For BaSnO3 (cubic perovskite), I searched for the strain along [001] under uniaxial stress that gives a band gap of 0.411 eV within 0.004 eV, using calculations with PBE in VASP. Runs were possible only at -1.5, -1, -0.5 and 0 %, so I had to choose from these values.

The first calculation was at -0.5 %, and the result was 0.355 eV. Since the result was too low and a single run did not show the direction, I ran a second calculation at -1.5 %, which gave 0.414 eV. That is close enough to the target of 0.411 eV, and the search ended after two runs. If I interpolate between the runs, exactly 0.411 eV would be reached at about -1.449 %.